I looked for the thickness of a film with (110) faces at which CdO (zinc blende) has a minimum direct gap of 1.747 eV, allowing 0.020 eV either way, and used HSE06 in VASP 6.6.1 for every run. The structures used here had already been relaxed with PBE. The settings are limited to 5.5, 7.3, 9.1 and 10.9 Å, so any run has to use one of them.

At 10.9 Å, the first run gave 1.502 eV. Starting from the extreme setting gave a result below the target, so there was only one direction left to go. I moved to 9.1 Å, and the result was 1.611 eV. Since the last step helped but fell short, I moved on to 7.3 Å, which gave 1.751 eV. Since this lies within the tolerance, no further runs were needed. The search took three runs in total.

The runs described above appear in the table below, earliest first.

| thickness (Å) | minimum direct gap (eV) |
|---|---|
| 10.9 | 1.502 |
| 9.1 | 1.611 |
| 7.3 | 1.751 |